To find where the strain normal to the plane of WSnSeS3 (P3m1) equals 2.159 % within 0.200 %, we vary the biaxial strain in the (0001) plane and calculate each setting with PBE+D3(BJ) in the unnamed code. We compute this quantity only at -2, -1, +1 and +2 %.

The first run, at +1 %, gives −0.692 %. Because a crystal that is stretched in a plane usually gets thinner across it and the present value is too low, we choose −2 % as the next setting. It gives 2.054 %. This run satisfies the tolerance and completes the search.